# Finding the share of Br replaced by Cl at which BeBr2 (Ibam) has a given volume per atom

The task is to find the share of Br replaced by Cl at which BeBr2 (Ibam) has a volume per atom of 25.49 Å³. A deviation of 0.20 Å³ is allowed. Each run is a calculation with rev-vdW-DF2, done in VASP. Only the following settings can be computed: 0, 25, 50, 75 and 100 %.

We start at 25 %. The result is 25.11 Å³. We are too low, but one run cannot show the way. The next run is at 50 %. It gives 24.05 Å³. We moved away from the target. We turn around and try 0 %. The result is 26.02 Å³. The answer is that no available setting works. The target 25.49 Å³ lies between the results of the neighbours 0 % and 25 %, and both are outside the tolerance. The closest is 25 %, giving 25.11 Å³. A straight line through the two results reaches the target near 15 %.